At what biaxial strain in the (001) plane does the band gap of ZnI2O6 (P2_1) come to 3.64 eV, give or take 0.01 eV? This search answers the question with r2SCAN calculations run in VASP. Runs are available at -1.5, -0.75, 0, +0.75 and +1.5 % and at no other settings.

We begin at 0 % and obtain 3.66 eV. Since the result is above the target and one run gives no direction, we add a run at +0.75 %, which yields 3.68 eV. At -0.75 %, the available setting closest to the linear estimate of -0.75 % from the last two runs, the result is 3.64 eV. This is within the tolerance, so the search is complete.